The task is to find, among 12 crystals of space group C2, a crystal whose effective electron mass is 0.934 mₑ. A deviation of 0.040 mₑ is allowed. The calculations use PBEsol in VASP, one crystal after another. The table lists the minimum direct gap for each candidate. These values come from earlier calculations.

```
candidate     minimum direct gap (eV)
Rb2Ag2SiGeO6                     1.55
SnC3O8                           2.88
ZrHfSe2S2                        1.95
Te8O                             0.62
Al2Ga2P3Cl3                      1.17
Na4SiCS6                         1.70
K2SnPbO3                         1.18
AlGa2In3P6                       1.17
GeC3O8                           4.20
SiC3O8                           6.66
TiSnO4                           2.29
Na8Ti3SnO12                      2.96
```

To choose, we look at earlier results for crystals of space group C2. There, a larger effective electron mass mostly goes with a larger minimum direct gap. The search begins with Al2Ga2P3Cl3, which gives 0.169 mₑ. The value falls short of the target. Next is GeC3O8, with a larger minimum direct gap, namely 4.20 eV. The calculation gives 0.871 mₑ. The value is below the target. The next candidate should have a larger minimum direct gap. We take SiC3O8, whose minimum direct gap is 6.66 eV. The result is 1.775 mₑ. Summary of the search. Lower bound on the minimum direct gap: 4.20 eV. Upper bound: 6.66 eV. Both bounds follow from the results so far and the search rule. Untried candidates in this range: none. Closest result: GeC3O8, with 0.871 mₑ.